Search among films with (010) faces for a given minimum direct gap

One candidate at a time, PBEsol calculations in the unnamed plane-wave code are used to find which of 8 films with (010) faces reaches a minimum direct gap of 1.16 eV, to within 0.08 eV.

Values of mean nearest-neighbour distance for the candidates are known from earlier calculations and are given in the following table.

```
candidate,crystal structure,film,mean nearest-neighbour distance (Å)
Bi2Se3(010),Pnma,8.2 Å,2.7090
Cd4HgTe4Se(010),Imm2,11.4 Å,2.7179
NbAlO4(010),Pbcn,16.9 Å,1.8517
In2O3(010),Pbcn,11.0 Å,2.1133
Y2Hf2O7(010),C2/m,14.1 Å,2.0032
ZnGaAgSe3(010),Cm,10.0 Å,2.4147
AlGa4InAs2P4(010),Cm,17.8 Å,2.3794
SrAgBiSe3(010),P2_1/m,6.3 Å,2.7080
```

The selection was guided by earlier results for films with (010) faces, according to which those with a larger mean nearest-neighbour distance mostly have a smaller minimum direct gap. NbAlO4(010) is calculated first: 2.74 eV. Above target, hence a candidate with a larger mean nearest-neighbour distance: AlGa4InAs2P4(010) (mean nearest-neighbour distance 2.3794 Å) gives 1.14 eV. This result meets the target of 1.16 eV, so the crystal sought has been found, after two runs.